This entry determines the biaxial strain in its plane at which SnP2S6 (single layer) attains a mean nearest-neighbour distance of 2.1180 Å, within a tolerance of 0.0007 Å. The calculations use PBE and were run in VASP. Only the settings 0, +1, +2 and +4 % are accessible to calculation.

Starting at 0 %, one obtains 2.1036 Å. The value obtained so far is too low. Since stretching a crystal usually moves its atoms apart, the next run is made at +1 %, which gives 2.1073 Å.

A linear estimate from the last two results places the target near +3.9 %. The run is therefore made at +4 %, the closest setting available, and yields 2.1183 Å. The result is thus close enough to the target, and the search is complete after three runs.